At which pressure does the density of Hf2WMoN4 (C2/m) reach 13.32 g/cm³, within 0.01 g/cm³? We answer this with PBE calculations in CP2K. We can run the calculation only at 0, 1.5, 3 and 4.5 GPa.

The search opens with a run at 0 GPa. It yields 13.19 g/cm³.

So far the value is too low. Given that pressure raises the density, the search turns to 1.5 GPa, where the calculation yields 13.26 g/cm³.

Drawing a straight line through the last two results, we expect the target at about 2.8 GPa. The nearest setting we can use is 3 GPa, which yields 13.32 g/cm³.

The result is close enough to the target of 13.32 g/cm³, so no further run is needed.